Search among crystals of space group P1 for a wanted band gap

Among 12 crystals of space group P1, we looked for a crystal with a band gap of 3.9 eV, within 0.2 eV. Each candidate was calculated separately with r2SCAN+D3(BJ)-ATM in the unnamed code. The calculations started from crystal structures that had been relaxed with r2SCAN. The known mean atomic mass of each candidate is given below.

```json
[
  {"candidate": "ScGaSiGeO7", "mean atomic mass (u)": 30},
  {"candidate": "Zr3HfO8", "mean atomic mass (u)": 48},
  {"candidate": "Ta5NbO15", "mean atomic mass (u)": 59},
  {"candidate": "ZrHf3O8", "mean atomic mass (u)": 63},
  {"candidate": "Be4Se3S5", "mean atomic mass (u)": 36},
  {"candidate": "TaNbO5", "mean atomic mass (u)": 51},
  {"candidate": "Nb4As3P", "mean atomic mass (u)": 78},
  {"candidate": "ZrSi3Ge2O12", "mean atomic mass (u)": 28},
  {"candidate": "In4As2PN", "mean atomic mass (u)": 82},
  {"candidate": "TaNb5O15", "mean atomic mass (u)": 42},
  {"candidate": "TiSiGeSnO8", "mean atomic mass (u)": 33},
  {"candidate": "Si2GeSnO8", "mean atomic mass (u)": 31}
]
```

Previous results for crystals of space group P1 pointed to a smaller band gap in those with a higher mean atomic mass, and this served as the guide for the search.

1. The first candidate was Nb4As3P, whose band gap came out at 0.0 eV.
2. Because the last result was too low, Be4Se3S5, with a lower mean atomic mass of 36 u, was calculated next and gave 1.0 eV.
3. Since the value was too low, the next candidate had a lower mean atomic mass. This was ZrSi3Ge2O12, with a mean atomic mass of 28 u, and it gave 5.1 eV.
4. The last two results, joined by a straight line, suggested a mean atomic mass of about 30 u. The next run was therefore for ScGaSiGeO7, at 30 u, and gave 4.6 eV.
5. Since the value was too high, the next candidate had a higher mean atomic mass. This was TiSiGeSnO8, with a mean atomic mass of 33 u, and it gave 4.0 eV.

This time the target was met: TiSiGeSnO8 gave 4.0 eV, after five runs in total.